# Finding the share of Al replaced by Co that gives Al (fcc) a chosen density

This section searches for the share of Al replaced by Co that brings the density of Al (fcc) to 4.340 g/cm³, to within 0.300 g/cm³, using optB88-vdW calculations in VASP 6.6.1. Calculations can be run only at the settings 0, 25, 50, 75 and 100 %, so the answer has to be taken from among these values.

Starting at 0 %, the calculation gives 2.687 g/cm³. The search began at the edge of the available settings, where the result came out too low. This leaves one direction open, and the run with 50 % gives 6.203 g/cm³.

A linear estimate from the last two results places the target near 24 %, so the next run is at 25 %, the closest setting. It gives 4.269 g/cm³. This is close enough to the target to fall within the tolerance, and the search finishes with three runs.